Locating a target Young's modulus among crystals that contain aluminium

The question is which of 11 crystals that contain aluminium has a Young's modulus of 165.84 GPa, within 7.00 GPa. The Young's modulus is calculated with PBE in GPAW 26.7.0, one candidate at a time.

Earlier calculations supply the formation energy of the candidates, which the table below collects.

| candidate | structure | formation energy (eV/atom) |
|---|---|---|
| AlGa2SbAs2 | I-4m2 | -0.31 |
| Al4SbAsP2 | Pmm2 | -0.44 |
| Al3InAs4 | P-43m | -0.42 |
| TiAl2 | I4/mmm | -0.25 |
| AlRu | CsCl type | -0.63 |
| AlGa2Sb2As | Imm2 | -0.23 |
| ScAlO3 | R-3 | -3.19 |
| AlInS3 | R-3 | -0.78 |
| Al4AsP3 | P-43m | -0.59 |
| GaAlSb2 | P3m1 | -0.16 |
| ScAl2 | cubic Laves | -0.49 |

In crystals that contain aluminium, as earlier results show, the Young's modulus mostly falls as the formation energy rises, being lower where the formation energy is higher, and the choice follows this.

The first candidate is GaAlSb2, with a Young's modulus of 70.44 GPa.

Since the result is too low, AlRu is taken next, with its lower formation energy of -0.63 eV/atom. It gives 269.87 GPa.

A straight line through the two latest results suggests a formation energy near -0.38 eV/atom. The remaining crystal closest to it is Al3InAs4 (-0.42 eV/atom), with a result of 89.63 GPa.

Drawn through the last two results, a straight line meets the target at a formation energy of about -0.51 eV/atom. Nearest among those left is ScAl2, at -0.49 eV/atom. It yields 164.82 GPa.

The crystal sought is thus found, its value meeting the target of 165.84 GPa within the tolerance.